Search for the biaxial strain in the (001) plane that brings the in-plane stress of Zr3HfO8 (P-4m2) to 4.41 GPa, within 0.80 GPa. The values are calculated with PBE in Quantum ESPRESSO. Runs can be made only at -1.5, -0.75, +0.75 and +1.5 %. Settings in between cannot be run.

At +1.5 %, the first run gives 7.65 GPa.

Because more stretching needs more tensile stress and the current value is too high, the next setting to try is +0.75 %. This yields 3.93 GPa.

This lies within the tolerance. The search ends.